### Biaxial strain in the (0001) plane as a control on the volume per atom of Cu6TeSe5 (P3m1)

We ask at which biaxial strain in the (0001) plane the volume per atom of Cu6TeSe5 (P3m1) reaches 19.891 Å³, within 0.060 Å³, and answer this with calculations using PET-MAD-S 1.6 in UPET. Runs are available at -2, -1, 0, +1 and +2 % and at no other settings.

At +2 %, the first calculation yields 21.076 Å³.

The value so far is too high. Since stretching a crystal usually gives it more volume, the search moves to 0 %, which gives 20.477 Å³.

Drawing a straight line through the two latest results puts the target near -2.0 %. At -2 %, the closest setting on offer, the result is 19.895 Å³.

With this result inside the tolerance, the search concludes.